We determine at what biaxial strain in the (001) plane the density of Ga3In2As5 (Imm2) comes to 5.38 g/cm³ within a tolerance of 0.01 g/cm³. The calculations are carried out with r2SCAN in VASP. Runs are available at 0, +1, +2 and +3 % and at no other setting.

A first calculation at 0 % gives a value of 5.42 g/cm³.

As the current result is too high and stretching a crystal usually lowers its density, the search continues on the side this indicates, with +1 %. That run gives 5.36 g/cm³.

No available setting meets the tolerance. The target of 5.38 g/cm³ lies between the results for the neighbouring settings 0 % and +1 %, but neither comes close enough. The closer of the two is +1 %, with 5.36 g/cm³, and a straight line between the two results reaches the target at about +0.7 %.